Finding the pressure at which ZrO2 (P4_2/nmc) has the wanted density

We want to find the pressure at which the density of ZrO2 (P4_2/nmc) comes to 6.273 g/cm³, to within 0.009 g/cm³, using PBEsol calculations in Quantum ESPRESSO. The setup allows runs at 0, 2, 4 and 6 GPa only, and nothing in between.

The first run, at 0 GPa, gives 6.149 g/cm³. Our current value was too low. Physics helps here: pressure raises the density. That fixes the side of the next setting, 2 GPa, and the run there gave 6.214 g/cm³. The last two runs define a straight line that crosses the target at about 3.8 GPa. At 4 GPa, the closest setting we can use, the result is 6.276 g/cm³. The value is within the tolerance, and we stopped the search at this point, after three runs in total.